The task is to find, among 10 crystals of space group I4/mmm, a crystal whose degree of spin polarisation near the Fermi level is 26.57 %, allowing a deviation of 2.00 %. We calculate the candidates one after another with PBE in CP2K 2026.2. All structures had been relaxed beforehand, using PBEsol. Before we begin, we collect the known values of mean atomic mass for all candidates in a table.

| candidate | mean atomic mass (u) |
|---|---|
| La2CoO4 | 57.2 |
| Hf2Nb2CrN5 | 66.5 |
| SrFe2Bi2 | 123.5 |
| SrCo2As2 | 71.1 |
| Mn3Ga | 58.6 |
| TiAu2 | 147.3 |
| BaMn2P2 | 61.8 |
| MnAu2 | 149.6 |
| LaCo2P2 | 63.7 |
| Fe4CoNi3 | 57.3 |

For crystals of space group I4/mmm, earlier results suggest a simple rule: where the mean atomic mass is higher, the degree of spin polarisation near the Fermi level is mostly lower. We let this rule guide the search.

Our starting candidate is BaMn2P2, whose degree of spin polarisation near the Fermi level is found to be 33.33 %. Because this is too high, the next run is for SrCo2As2, a crystal with a higher mean atomic mass (71.1 u). It yields 27.77 %. This crystal therefore meets the target of 26.57 %, and the search is complete. It took two runs.